# Band gap of crystals of space group Cmcm: search for a target value

The aim is a crystal among 10 crystals of space group Cmcm whose band gap is 2.110 eV, within 0.200 eV. The band gap is obtained with HSEsol in the unnamed code for one candidate after another. Structures used here come from an earlier relaxation with PBEsol. Below, each candidate is listed with its known mean atomic mass.

| candidate | mean atomic mass (u) |
|---|---|
| VBiSe4 | 96.0 |
| SrZnTeO | 74.1 |
| SrMnTeO | 71.5 |
| VSe | 65.0 |
| SrNiTeO | 72.5 |
| LiVMnO4 | 25.3 |
| Li2CrO4 | 18.6 |
| CrAg2O4 | 47.4 |
| BaScIO2 | 68.2 |
| K2CrO4 | 27.7 |

Earlier data on crystals of space group Cmcm show that the band gap is mostly smaller where the mean atomic mass is higher. This holds for crystals of space group Cmcm and directs the search.

1. For K2CrO4, the first candidate, the band gap comes out as 4.543 eV.
2. The target lies below this value, so VSe, at a higher mean atomic mass of 65.0 u, is calculated next: 2.107 eV.

This is the crystal that was looked for, and the search ends.